I searched for the share of Fe replaced by Pt that gave FeNi (P4/mmm) a density of 8.44 g/cm³ within 0.40 g/cm³, calculating each setting with MACE-MPA-0 in MACE. I was limited to runs at 0, 25, 50, 75 and 100 %, so no intermediate settings were tried.

At 50 %, the first result was 12.20 g/cm³.

Too high, and one point was not enough to know the direction. A second run at 0 % gave 8.35 g/cm³. That matched the target of 8.44 g/cm³ within the tolerance, so I stopped.